TaNbP2 (Imm2): density as controlled by biaxial strain in the (010) plane

Target: a density of 8.995 g/cm³ ± 0.010 g/cm³ for TaNbP2 (Imm2). The setting varied is biaxial strain in the (010) plane, and each run is an LDA calculation in VASP 6.6.1. The available settings are limited to -1, -0.5, 0, +0.5 and +1 %.

The search begins at 0 %, which yields 9.099 g/cm³. It is known that stretching a crystal usually lowers its density. As the value at this point was too high, +0.5 % was chosen next and returned 9.046 g/cm³. A straight line through the last two runs reaches the target at about +0.98 %. The nearest available setting is +1 %, which gives 8.998 g/cm³. As this is close enough to the target of 8.995 g/cm³, no further runs were needed.